This memo describes a search among 12 crystals of space group R-3m for one with an effective hole mass of 1.58 mₑ, within 0.08 mₑ. Candidates are calculated one by one with r2SCAN in VASP. Earlier calculations provide the band gap for each candidate. These values are given in the following table.

```
candidate,band gap (eV)
Rb2LiLuCl6,5.86
K4CdP2,1.16
Y4Hf3SnO14,4.21
SrAs2C,1.02
K2LiLuCl6,5.74
RbLuS2,2.67
HfSnO4,2.95
TaAuN2,0.41
MgHgS2,1.87
Ga4Br7,2.40
Mg2AlGa3O8,4.30
InTlS2,0.98
```

Among crystals of space group R-3m, a larger band gap has in earlier results mostly gone with a larger effective hole mass. The choice of candidates is guided accordingly.

The first candidate is InTlS2, whose effective hole mass comes out as 0.32 mₑ.

To raise the result, the next crystal has a larger band gap: Y4Hf3SnO14, at 4.21 eV. Its calculation gives 1.12 mₑ.

The result lies below the target, so K2LiLuCl6 is taken next because of its larger band gap of 5.74 eV. It gives 1.62 mₑ.

This crystal meets the target of 1.58 mₑ within the tolerance and is the one sought.